Task: search 13 films with (0001) faces for a work function of 3.9 eV within 0.1 eV, running PBE in VASP 6.6.1 for one candidate at a time. Start from mean nearest-neighbour distance, known for each candidate from earlier calculations.

| candidate | crystal structure | film | mean nearest-neighbour distance (Å) |
|---|---|---|---|
| Lu(0001) | hcp | 10.9 Å | 3.370 |
| Te(0001) | P3_121 | 7.9 Å | 2.724 |
| NiIr2(0001) | – | 13 Å, Ir at the surface | 2.577 |
| In3Ag3Au2(0001) | – | 10 Å, In at the surface | 2.926 |
| Ni3Sn(0001) | P6_3/mmc | 4.3 Å | 2.506 |
| TaSi2(0001) | P6_222 | 8.8 Å | 2.598 |
| ZrNb3Mn2(0001) | – | 11 Å, Zr at the surface | 2.659 |
| Co2Cu(0001) | – | 12 Å, Cu at the surface | 2.452 |
| HfPd3(0001) | P6_3/mmc | 20.9 Å | 2.767 |
| Tl3Cd2(0001) | – | 14 Å, Cd at the surface | 3.374 |
| Pt2Si3(0001) | P6_3/mmc | 12.1 Å | 2.450 |
| Al(0001) | hcp | 7.0 Å | 2.857 |
| TiPd3(0001) | P6_3/mmc | 6.8 Å | 2.674 |

For films with (0001) faces, earlier results show that those with a larger mean nearest-neighbour distance mostly have a smaller work function, so the choice follows mean nearest-neighbour distance. First, Co2Cu(0001). Its work function comes out as 4.9 eV. Too high, so the next pick has a larger mean nearest-neighbour distance: Al(0001), 2.857 Å, giving 3.9 eV. This crystal meets the tolerance and ends the search.